Calculations with PBEsol in GPAW are used to find the biaxial strain in the (100) plane at which CuRh2Se4 (spinel) attains a volume per atom of 18.94 Å³, to within 0.02 Å³. Runs can be carried out at -2.25, -1.5, -0.75 and 0 %, and at no other setting.

The opening run is made at 0 % and gives 19.21 Å³.

The value obtained so far is too high. Since stretching a crystal usually gives it more volume, the next run uses -0.75 %, which gives 19.11 Å³.

The last two runs, joined by a straight line, point to roughly -2.02 %. At -2.25 %, the closest setting that can be used, the result is 18.89 Å³.

As -2.25 % and -0.75 % give results on either side of the target, the next setting is -1.5 %. It yields 19.01 Å³.

Between the neighbouring settings -2.25 % and -1.5 % the result passes the target of 18.94 Å³, yet neither value is within the tolerance. The best available approximation is -2.25 %, which gives 18.89 Å³. Linear interpolation places the target at roughly -1.94 %.